**Which of the crystals of space group Cm reaches a given mean nearest-neighbour distance**

We calculate the mean nearest-neighbour distance of 10 crystals of space group Cm one by one with rev-vdW-DF2 in VASP until one reaches 2.565 Å within 0.040 Å. The mean atomic mass of each candidate is already known and appears in the following table.

```
candidate      mean atomic mass (u)
Ta2W4CN5                         98
ZnGe2SnO4                        49
Al3B3PN5                         18
WTeS                            114
ZnGeSn2O4                        55
Bi2Te2S                         141
Bi3SbTe3SeS2                    127
PbTe3S                          124
Li7AgO4                          18
Bi2Sb2Te3SeS2                   119
```

Earlier results for crystals of space group Cm show that those with a higher mean atomic mass mostly have a larger mean nearest-neighbour distance. This guides the choice of candidates. We calculate Bi3SbTe3SeS2 first and obtain 2.898 Å. The value exceeds the target, so we move to Ta2W4CN5, whose mean atomic mass of 98 u is lower. It gives 2.191 Å. A straight line through the last two results crosses the target at a mean atomic mass near 113 u. We therefore calculate WTeS, whose mean atomic mass of 114 u is closest, and get 2.520 Å. The last two results, joined by a straight line, point to a mean atomic mass of about 116 u. Among the candidates left, Bi2Sb2Te3SeS2 with 119 u is nearest, and its result is 2.845 Å. After four runs, the search ends without a match. The results so far and the rule that guides the search place the wanted crystal at a mean atomic mass between 114 u and 119 u, yet none of the untried candidates falls in this range. The closest result is that of WTeS, at 2.520 Å.